The aim is to find the share of Ti replaced by Co that brings the lattice parameter a of Ti3InN (Pm-3m) to 3.8506 Å, to within 0.0200 Å. Calculations use PBEsol in VASP. We can run at 0, 66.7, 83.3 and 100 % only.

We start at 66.7 % and obtain 3.9248 Å. The value is above the target. With only one point, the direction is unclear, so we try 100 % and get 3.7912 Å. A straight line through the last two runs reaches the target at about 85 %. The nearest available setting is 83.3 %, which gives 3.8605 Å. The target of 3.8506 Å is thus met within the tolerance after three runs.